Finding a crystal with the wanted elastic constant C11 among crystals that contain indium

This search covers 12 crystals that contain indium. The goal is an elastic constant C11 of 103 GPa within 5 GPa, and we calculate candidates one at a time using PET-OMat-S in UPET. We already have the volume per atom for all candidates from earlier calculations. Here they are:

```
candidate           volume per atom (Å³)
In5SbAs3P (R3m)                   30.324
NaYInAg (P4mm)                    25.495
In5Cu2 (I4/mmm)                   21.777
CaLaIn2 (I4/mmm)                  30.004
InNiCuAg (F-43m)                  15.350
In6Sb5N (P-4m2)                   32.167
Y2Sc2InN5 (R-3m)                  13.085
GaInP2 (P-4m2)                    23.560
Ga3In4AsN6 (R3m)                  15.888
NaLiIn2Te2 (P-3m1)                29.735
Li4ZnIn2Co (R3m)                  15.954
Ga2InSbN2 (I-4m2)                 18.447
```

For crystals that contain indium, earlier calculations suggest that the volume per atom and the elastic constant C11 tend to move in opposite directions: a larger volume per atom mostly means a lower elastic constant C11. That guides which candidate to try.

The first candidate is CaLaIn2, and its elastic constant C11 comes out as 71 GPa. Below the target. NaYInAg has a smaller volume per atom, 25.495 Å³, and gives 45 GPa. With NaYInAg, the result went the wrong way despite the rule of thumb. The volume per atom is not the whole story, but we continue. As the value fell short of the target, In5Cu2, whose volume per atom is smaller at 21.777 Å³, was calculated next and gave 67 GPa. A linear estimate based on the last two results gives a volume per atom of roughly 15.693 Å³. Among those left, Ga3In4AsN6 is closest at 15.888 Å³. Its result is 176 GPa. Drawing a straight line through the last two points, the target should sit at a volume per atom near 19.832 Å³. The closest remaining candidate is Ga2InSbN2 at 18.447 Å³, which gives 102 GPa. The calculation for Ga2InSbN2 gives 102 GPa and meets the target. The search took five runs.